We look among 8 crystals of space group Ibam for one with an effective hole mass of 0.289 mₑ, within 0.050 mₑ. The candidates are calculated one after the other with PBE, using GPAW.

Earlier calculations give the band gap for every candidate, as set out in the following table.

\begin{tabular}{lr}
\hline
candidate & band gap (eV) \\
\hline
ZnSiO3 & 3.42 \\
KAuTe5 & 0.44 \\
Sr2ZnP2 & 0.81 \\
MgSiO3 & 4.38 \\
Na2ZnSe2 & 1.81 \\
Sr2CdP2 & 1.04 \\
Sr2HgP2 & 0.52 \\
Na2ZnS2 & 2.37 \\
\hline
\end{tabular}

Within crystals of space group Ibam, earlier calculations suggest that a larger band gap usually comes with a larger effective hole mass. That tendency guides which candidate is tried next. The search begins with Sr2ZnP2, for which the calculation gives 0.407 mₑ. As the result lies above the target, the next choice is Sr2HgP2, with a smaller band gap of 0.52 eV. It gives 0.296 mₑ. That matches the target, 0.289 mₑ, and the search ends here.